**Setting the biaxial strain in the (010) plane to obtain a given density for Zn2Pb4Te5Se (Pm)**

The aim is to find the biaxial strain in the (010) plane that brings the density of Zn2Pb4Te5Se (Pm) to 6.871 g/cm³ within 0.010 g/cm³. We calculate this with PBE in VASP 6.6.1. We compute this quantity only at -2.4, -1.6, -0.8 and 0 %.

The first run, at 0 %, gives 6.710 g/cm³. Because stretching a crystal usually lowers its density and the present value is too low, we choose −1.6 % as the next setting. It gives 6.870 g/cm³. This run satisfies the tolerance and completes the search.